Screening of crystals of the WC type for a target Fermi velocity

Among 11 crystals of the WC type, a crystal with a Fermi velocity of 6.517 ×10⁵ m/s, within 0.200 ×10⁵ m/s, is sought. Candidates are calculated one after the other with AM05 in VASP 6.6.1.

Earlier calculations provide the mean nearest-neighbour distance of every candidate, as shown below.

```
candidate  mean nearest-neighbour distance (Å)
CrN                                       2.00
PtRu                                      2.69
MoP                                       2.43
MoC                                       2.18
MoN                                       2.16
AlCu                                      2.57
CoPd                                      2.59
SiC                                       2.08
TiAl                                      2.84
NiPd                                      2.59
GaN                                       2.15
```

In choosing candidates, use is made of earlier results for crystals of the WC type, in which a lower Fermi velocity was mostly found where the mean nearest-neighbour distance was larger.

1. A first calculation was made for CoPd, giving 3.282 ×10⁵ m/s.
2. To bring the result up, a candidate with a smaller mean nearest-neighbour distance is needed. The next calculation is for MoC, with a mean nearest-neighbour distance of 2.18 Å, and gives 5.815 ×10⁵ m/s.
3. A linear estimate from the last two results places the target near a mean nearest-neighbour distance of 2.07 Å. The closest remaining candidate is SiC, at 2.08 Å, for which 10.776 ×10⁵ m/s was obtained.
4. Drawing a straight line through the last two results gives a mean nearest-neighbour distance of about 2.17 Å for the target. Among those left, MoN (2.16 Å) is nearest, and it yielded 6.479 ×10⁵ m/s.

With this result, the crystal sought is identified, and the search is stopped.